Among 11 crystals of space group Pnma that contain silicon, which one has a density of 12.2 g/cm³, within 0.3 g/cm³? Calculations with MACE-MPA-0 in MACE check one candidate at a time. For every candidate, the mean atomic mass is already available:

| candidate | mean atomic mass (u) |
|---|---|
| Sr2Si | 67.8 |
| MnIrSi | 91.7 |
| TiPtSi | 90.3 |
| Ga2SiO5 | 30.9 |
| TiSi | 38.0 |
| NbIrSi | 104.4 |
| TaIrSi | 133.8 |
| CoMoSi | 61.0 |
| Ni2Si | 48.5 |
| PtSi | 111.6 |
| TiCoSi | 45.0 |

We choose by mean atomic mass. For crystals of space group Pnma that contain silicon, a higher mean atomic mass has mostly gone with a higher density.

The calculation for Ga2SiO5 comes first. It gives a density of 4.4 g/cm³.

This is too low, so we need a higher mean atomic mass. NbIrSi has 104.4 u. Its result is 11.6 g/cm³.

Draw a straight line through the last two results. It meets the target at a mean atomic mass of about 110.5 u. So we try PtSi, whose mean atomic mass is 111.6 u. It gives 12.2 g/cm³.

This crystal matches the target. The search ends.